# Selecting a crystal by effective electron mass from crystals that contain aluminium

To find which of 11 crystals that contain aluminium has an effective electron mass of 0.482 mₑ within 0.020 mₑ, I calculated the candidates one by one using GPAW at the PBEsol level.

I list below the minimum direct gap of the candidates, as known from earlier calculations.

```
candidate,structure,minimum direct gap (eV)
Ga3AlAs4,I-42m,0.746
AlInAg2Te4,I-4,0.579
AlSbO4,P3_221,2.855
Ga3AlAs4,Pm,0.671
Al5InSb4As2,P3m1,0.335
AlCdNO,Pmc2_1,1.455
Zn2AlCuS4,I-42m,1.685
Mg2AlAgSe4,I-42m,1.728
AlIn3Cu4O8,C2/m,0.733
Al2B3N5,C2,3.676
Al2InAs3,Cm,1.047
```

For crystals that contain aluminium, earlier results indicate that the effective electron mass is mostly larger where the minimum direct gap is larger. I chose the candidates accordingly. A first calculation for AlCdNO gave 0.207 mₑ. This is too low, so I turned to a crystal with a larger minimum direct gap: AlSbO4, whose minimum direct gap is 2.855 eV. It gave 0.470 mₑ. This crystal is the one that was sought, and the search ended after two runs.